This search looks for the biaxial strain in the (100) plane that gives InAlSb2 (Pmn2_1) a strain normal to the plane of -0.459 %. The tolerance is 0.100 %. Each run uses PBEsol in VASP. The search is limited to -1.5, -0.75, +0.75 and +1.5 %. Runs cannot be made at any other setting.

The first run is at -0.75 %. It gives 0.564 %. So far the result is too high. Since a crystal that is stretched in a plane usually gets thinner across it, the search moves to +0.75 %. That run gives -0.510 %.

This lies within the tolerance. The search took two runs. Exactly -0.459 % would lie at about +0.679 %. This follows from interpolation between the runs.